**A target mean nearest-neighbour distance among crystals of three elements**

The aim of this search is to find which of 12 crystals of three elements has a mean nearest-neighbour distance of 1.693 Å, within 0.020 Å. The mean nearest-neighbour distance is calculated with r2SCAN in GPAW 26.7.0 for one candidate at a time. Each candidate's mean atomic mass is known from the outset and is listed below.

```json
[
  {"candidate": "PbZrO3 (cubic perovskite)", "mean atomic mass (u)": 69},
  {"candidate": "CaPd2Ge2 (I4/mmm)", "mean atomic mass (u)": 80},
  {"candidate": "ZrAlPd2 (Heusler)", "mean atomic mass (u)": 83},
  {"candidate": "TlAuPd2 (P4_2/mmc)", "mean atomic mass (u)": 154},
  {"candidate": "AlB3Sb4 (Amm2)", "mean atomic mass (u)": 68},
  {"candidate": "YGaP2 (P-4m2)", "mean atomic mass (u)": 55},
  {"candidate": "InAuSe2 (I4/mcm)", "mean atomic mass (u)": 117},
  {"candidate": "Pt6Si2Ge (P-6)", "mean atomic mass (u)": 144},
  {"candidate": "Mg2AuGe (F-43m)", "mean atomic mass (u)": 80},
  {"candidate": "In2B3N5 (Imm2)", "mean atomic mass (u)": 33},
  {"candidate": "Al2PtIr (Heusler)", "mean atomic mass (u)": 110},
  {"candidate": "LiAg2Si (Heusler)", "mean atomic mass (u)": 63}
]
```

Earlier results suggest a useful rule for crystals of three elements: where the mean atomic mass is higher, the mean nearest-neighbour distance is mostly larger as well. The search followed this rule in choosing candidates.

The first calculation is made for YGaP2 and gives 2.498 Å. This is too high, so a crystal with a lower mean atomic mass is tried next: In2B3N5, whose mean atomic mass is 33 u. It gives 1.689 Å. With this result the search is complete: this crystal is the one that was looked for, and it took two runs to find it.